We search for the biaxial strain in the (0001) plane that brings the density of states near the Fermi level of HfWN2 (P-6m2) to 0.421 states/eV per atom ± 0.006 states/eV per atom, using PBEsol in VASP. Only 0, +1.5, +3 and +4.5 % can be used as settings for the runs.

Starting from 0 % gives 0.324 states/eV per atom.

Too low a value from the first run, made at the outermost setting, leaves one side to search. Running +3 % next yields 0.423 states/eV per atom.

The tolerance is met, and the search concludes.

Exactly 0.421 states/eV per atom would lie at about +2.94 %, interpolated between the runs.